## Finding a crystal with a given phonon-limited resistivity at 300 K among crystals that contain titanium

The question was which of 11 crystals that contain titanium reaches a phonon-limited resistivity at 300 K of 86.8 μΩ cm within 3.0 μΩ cm, and we answered it by calculating one candidate at a time with PBEsol in the unnamed code. The table below lists the Drude plasma energy of each candidate, as known from earlier calculations.

```json
[
  {"candidate": "Ti2CuMo (Heusler)", "Drude plasma energy (eV)": 4.655},
  {"candidate": "Ti2InN (R3m)", "Drude plasma energy (eV)": 3.239},
  {"candidate": "Hf2TiCN2 (P-3m1)", "Drude plasma energy (eV)": 5.905},
  {"candidate": "ZrTi (P-3m1)", "Drude plasma energy (eV)": 3.260},
  {"candidate": "TiNbAlW (P4mm)", "Drude plasma energy (eV)": 2.894},
  {"candidate": "Ti2VC3 (P-3m1)", "Drude plasma energy (eV)": 4.117},
  {"candidate": "Ti2CN (R-3m)", "Drude plasma energy (eV)": 6.293},
  {"candidate": "TiAl2Ru3 (P4/mmm)", "Drude plasma energy (eV)": 6.082},
  {"candidate": "Ti2C (R-3m)", "Drude plasma energy (eV)": 3.682},
  {"candidate": "Ti2TaC3 (Immm)", "Drude plasma energy (eV)": 5.574},
  {"candidate": "Ti2AlAg (P3m1)", "Drude plasma energy (eV)": 2.619}
]
```

Earlier results for crystals that contain titanium show that those with a higher Drude plasma energy mostly have a lower phonon-limited resistivity at 300 K, which guides the choice among these candidates.

For Ti2CN, the first candidate, the phonon-limited resistivity at 300 K is 12.0 μΩ cm. This is too low, so we turned to a crystal with a lower Drude plasma energy: Ti2AlAg, whose Drude plasma energy is 2.619 eV, gives 84.5 μΩ cm. That is close enough to the target, 86.8 μΩ cm, and the search ends with this crystal after two runs.